Finding a crystal of a chosen estimated Vickers hardness among crystals that contain silicon

Target: an estimated Vickers hardness of 4.37 GPa, within 0.60 GPa, among 8 crystals that contain silicon. Each candidate is calculated in turn with GFN1-xTB in tblite. Values of bulk modulus from earlier calculations are given for each candidate in the table below.

```
candidate          bulk modulus (GPa)
Si4Sn (C2/m)                       80
SiC3 (Imm2)                       301
SiGe3Sn2 (Cmc2_1)                  71
Si5SnC6 (R3)                      192
Si4Ge3Sn (P-43m)                   77
Si8Ge3Sn (Cm)                      78
Si9Sn (R3m)                        79
Si5Sn3 (P-4m2)                     72
```

The choice was guided by earlier results for crystals that contain silicon: where the bulk modulus is higher, the estimated Vickers hardness is mostly higher as well.

Si4Sn is calculated first. Its estimated Vickers hardness comes out as 5.65 GPa.

The value lies above the target. A lower bulk modulus is therefore sought, and SiGe3Sn2, at 71 GPa, gives 4.07 GPa.

This crystal matches the target, so the search is stopped. Total: two runs.